This memo sets out a search for the pressure giving VO2 (P4_2/mnm) a mean nearest-neighbour distance of 1.8912 Å within 0.0020 Å, using HSE06 calculations in the unnamed code. Runs are limited to 0, 2.5, 5 and 10 GPa, and no intermediate settings are available.

A first calculation at 0 GPa yields 1.9040 Å. With the current result too high, the search moves to 5 GPa, because pressure usually brings the atoms closer together. The new value is 1.8958 Å.

The last two runs, joined by a straight line, point to about 7.8 GPa. The run at 10 GPa, the nearest available, gives 1.8879 Å. The bracketing settings 5 GPa and 10 GPa are neighbours, and neither brings the result within tolerance of the target, which is 1.8912 Å. Of the two, 10 GPa is closer, at 1.8879 Å. A linear fit between them meets the target at approximately 7.9 GPa.